# Which of the crystals of four elements reaches the wanted elastic constant C13

Among 13 crystals of four elements, the one with an elastic constant C13 of 38 GPa, within 4 GPa, was sought by calculating one candidate after another with SevenNet-l3i5+D3(BJ) in SevenNet.

Known from earlier work, the mean nearest-neighbour distance of each candidate appears in the table below.

| candidate | structure | mean nearest-neighbour distance (Å) |
|---|---|---|
| LaY2ScO6 | R3 | 2.1779 |
| CdAg2GeSe4 | I-42m | 2.4902 |
| Cs2SnI3Cl3 | R3m | 2.9166 |
| Sr5Ta2Nb2O15 | P-3m1 | 2.0696 |
| YGaIn4N6 | P3 | 2.0906 |
| Zn5TeSe2S2 | I-4m2 | 2.4191 |
| AlGaSbAs | R3m | 2.4982 |
| Ba2HgB2O6 | R-3m | 1.7419 |
| SnSb2Te2Se2 | R3m | 2.9243 |
| LaAl2BiO6 | P4/mmm | 2.0457 |
| GaIn5Se5S | P3m1 | 2.6052 |
| AlGa2InO6 | P-3m1 | 1.9699 |
| MgTi2NiO6 | R3 | 1.9069 |

Earlier results for crystals of four elements show that those with a larger mean nearest-neighbour distance mostly have a lower elastic constant C13, and this guided the choice of candidates. The first calculation, for LaY2ScO6, gives an elastic constant C13 of 85 GPa. Being too high, the result leads to GaIn5Se5S, a candidate with a larger mean nearest-neighbour distance of 2.6052 Å. Its calculation gives 12 GPa. From a straight line through the last two results, the target should lie at a mean nearest-neighbour distance of about 2.4530 Å. Among the remaining crystals, Zn5TeSe2S2, at 2.4191 Å, is closest and gives 59 GPa. A linear estimate based on the last two results suggests a mean nearest-neighbour distance of about 2.5023 Å. The nearest remaining candidate is AlGaSbAs, at 2.4982 Å, with a result of 40 GPa. That matches 38 GPa within the tolerance, so this crystal is the one being looked for.